**Which of the crystals that contain gallium meets the effective hole mass target**

Using RPBE in SIESTA, candidates from 13 crystals that contain gallium are calculated in turn to find an effective hole mass of 0.670 mₑ, within 0.060 mₑ. The crystal structures had been relaxed with PBEsol before these calculations.

The candidates, with band gap as known from earlier calculations:

| candidate | band gap (eV) |
|---|---|
| Sc3Al2GaN6 (C2/m) | 0.81 |
| AlGa2InS6 (R3) | 1.26 |
| YAl2GaN4 (P-42m) | 2.02 |
| AlGa5P6 (Pm) | 1.71 |
| AlGa4InP6 (R3) | 1.50 |
| AlGa2In2P5 (R3m) | 1.14 |
| AlGaIn4N6 (P3m1) | 0.36 |
| AlGaIn4P6 (P3m1) | 0.73 |
| Al2Ga3InN6 (Cm) | 1.96 |
| AlGaIn4As6 (Cm) | 0.36 |
| VGaPb2O6 (Pmm2) | 1.00 |
| Al4Ga4Sb3As5 (Pm) | 0.41 |
| ScAl2GaO6 (Pm) | 3.53 |

The choice follows earlier results for crystals that contain gallium: those with a larger band gap mostly have a larger effective hole mass as well.

Starting with AlGa2In2P5: 0.248 mₑ.

Since the value is too low, AlGa4InP6 is tried next for its larger band gap of 1.50 eV. It gives 0.296 mₑ.

To raise the result, the next crystal has a larger band gap: Al2Ga3InN6, at 1.96 eV. Its calculation gives 0.617 mₑ.

That matches the target of 0.670 mₑ within the tolerance. Search done after three runs.